The aim was a band gap of 1.873 eV for KZnAs (P6_3/mmc), within 0.009 eV, by varying the strain along [0001] under uniaxial stress. Calculations used PBE0@PBE in GPAW 26.7.0. Before these calculations, the structures were relaxed with PBEsol. Only 0, +1.2, +2.4 and +3.6 % are available as settings for the runs.

A first calculation at 0 % yields 1.932 eV. Since the first run used an extreme setting and came out too high, the search could only continue in one direction. +1.2 % was next and gave 1.900 eV.

From a straight line through the last two results, the target lies at about +2.2 %. At +2.4 %, the closest setting, the value is 1.855 eV. Neither +1.2 % nor +2.4 % gives a result within the tolerance, although the two settings are neighbours and the target of 1.873 eV lies between their results. The best result is 1.855 eV, for +2.4 %. A straight line through both results reaches the target at roughly +1.9 %.